For BAs (zinc blende), the shear strain between [110] and [001] giving a mean nearest-neighbour distance of 2.034 Å within 0.001 Å is sought by calculation (GFN1-xTB, tblite). Only the following settings are open for runs: 0, +1.12, +2.25 and +3.38 %.

First run at 0 %: 2.039 Å. The starting setting was the end of the available range, and its value was too high. The search can move in one direction only. Next: +2.25 %, giving 2.028 Å. Straight-line estimate: +1.0 %. Next run at the nearest available setting, +1.12 %. Result 2.034 Å. The target was 2.034 Å, and this result is within tolerance. Done.